We search 12 crystals of space group R3 for a transverse speed of sound of 3.477 km/s, with a tolerance of 0.070 km/s. Candidates are calculated one by one using MACE-MPA-0 in MACE.

The following table gives the volume per atom of the candidates, taken from earlier calculations.

| candidate | volume per atom (Å³) |
|---|---|
| Co3RhSi4 | 11.447 |
| Sc2AlInO6 | 11.360 |
| RhIr3Sb4Se4 | 20.379 |
| LiAgIr2O6 | 10.972 |
| CaSc2SnO6 | 12.859 |
| Al3BiO6 | 10.316 |
| MgCdGeSnO6 | 11.322 |
| MnSnS3 | 21.967 |
| Mg2ZrSiO6 | 10.320 |
| KNaSb2O6 | 15.043 |
| ZnCd5Se4S2 | 27.707 |
| Li2TiWO6 | 10.542 |

Among crystals of space group R3, a larger volume per atom has mostly gone with a lower transverse speed of sound in earlier results. The search uses this to choose candidates. We start with Sc2AlInO6 and obtain a transverse speed of sound of 4.153 km/s. This is too high, so the next candidate has a larger volume per atom: KNaSb2O6, with 15.043 Å³. It gives 2.606 km/s. The last two results, joined by a straight line, point to a volume per atom near 12.969 Å³. Running CaSc2SnO6, whose volume per atom of 12.859 Å³ is the nearest among those left, gives 3.930 km/s. The earlier results narrow the wanted volume per atom to the range from 12.859 Å³ to 15.043 Å³. None of the candidates not yet computed lies inside it, so the search stops here. The result closest to 3.477 km/s was that of CaSc2SnO6, 3.930 km/s.